**The transverse speed of sound of InN (wurtzite) as a function of pressure, with a search for a target value**

At which pressure does the transverse speed of sound of InN (wurtzite) reach 2.666 km/s, within 0.006 km/s? I answer this with PBEsol calculations in Quantum ESPRESSO 7.5. I could only run the calculations at 0, 1.5, 3 and 6 GPa.

My first run is at 0 GPa and yields 2.792 km/s. At the extreme setting used first, the computed value is too high. The remaining settings lie on a single side, and 3 GPa is taken next. It gives 2.728 km/s.

The last two runs, joined by a straight line, point to about 5.9 GPa. I take 6 GPa as the nearest setting and obtain 2.663 km/s. With this, the search is done. The result is within the tolerance, and it took three runs.